# A search for a target density of In2Ag (I4/mmm) by adjusting the pressure

At which pressure does the density of In2Ag (I4/mmm) come to 8.311 g/cm³, within 0.020 g/cm³? This is answered with calculations using PBE in VASP. At settings other than 0, 0.5, 1, 1.5 and 2 GPa, no runs could be done.

Starting at 0.5 GPa gives a value of 8.059 g/cm³. Up to this point the value was too low. It is known that pressure raises the density, so the search moved to 1.5 GPa and obtained 8.222 g/cm³.

A linear estimate from the last two runs puts the target at about 2.05 GPa, so the next run is at 2 GPa, the nearest setting available. It gives 8.298 g/cm³. This is within the tolerance, so the search ended after three runs.